Locating the biaxial strain in the (001) plane that yields a desired volume per atom for LiPtSi (half-Heusler)

We determine the biaxial strain in the (001) plane at which LiPtSi (half-Heusler) attains a volume per atom of 15.76 Å³ to within 0.01 Å³, using MACE-MPA-0 in MACE. The accessible settings are restricted to 0, +1, +2 and +3 %.

The search begins at 0 %, with a result of 15.58 Å³. The value obtained so far is too low. It is known that stretching a crystal usually gives it more volume, so the search moves to +1 % and obtains 15.67 Å³. The last two results, joined by a straight line, meet the target at roughly +2.0 %. At +2 %, the nearest setting, the calculation yields 15.76 Å³. The search is complete after three runs, since this value matches the target within the tolerance.